At which share of Se replaced by S does the maximum zone-centre vibration frequency of CdSe (zinc blende) come to 272 cm⁻¹, within 4 cm⁻¹? Calculations with PBE in VASP answer this. Runs are available only at the following settings: 0, 25, 50, 75 and 100 %.

A first run at 25 % yields 239 cm⁻¹. Too low so far. To find out which way to move, a second run is done at 75 %, with a result of 261 cm⁻¹.

A linear estimate from the last two runs points to about 100 %. The run is made at 100 %, the nearest available setting, and yields 272 cm⁻¹. This result is close enough to the target of 272 cm⁻¹, and the search stops after three runs.